Which of 12 crystals of two elements has a band gap of 1.893 eV within 0.100 eV? Candidates calculated in turn with r2SCAN+D3(BJ)-ATM using the unnamed code. Mean nearest-neighbour distance for each candidate, from earlier calculations:

| candidate | mean nearest-neighbour distance (Å) |
|---|---|
| ZrSe2 (CdI2 type) | 2.6911 |
| Ta5Nb (P2/m) | 2.8425 |
| HfN (rock salt) | 2.2587 |
| Si3N4 (Fd-3m) | 1.7987 |
| GaP (zinc blende) | 2.3523 |
| MoP (WC type) | 2.4459 |
| SnO2 (I4_1/amd) | 2.0511 |
| Ag2S3 (Fdd2) | 2.2368 |
| V8Au (I4/mmm) | 2.5315 |
| LiGa3 (Cu3Au type) | 2.8111 |
| V2O5 (C2/m) | 1.7935 |
| GaSe (P6_3mc) | 2.4448 |

Guide for the search: in earlier results for crystals of two elements, band gap mostly falls as mean nearest-neighbour distance rises, a larger mean nearest-neighbour distance going with a smaller band gap.

Began with ZrSe2, which gives 0.651 eV. Below target, so smaller mean nearest-neighbour distance next: GaP, mean nearest-neighbour distance 2.3523 Å, gives 1.830 eV. This crystal fits. No further candidates checked.